Question: at which share of Mg replaced by Zn does the lattice parameter a of MgSiN2 (Pna2_1) reach 5.283 Å, within 0.001 Å? We answer this with PBE calculations in VASP 6.6.1. The list of possible settings is fixed: 0, 25, 50, 75 and 100 %. Runs at other settings are not possible.

We start at 50 %. The result is 5.292 Å. We are above the target. With one point the direction is unclear, so the next run is at 75 %. It yields 5.288 Å. The direction was right, but the step was too small. The next run is at 100 %, and it gives 5.283 Å. This matches 5.283 Å within the tolerance. No further runs are needed.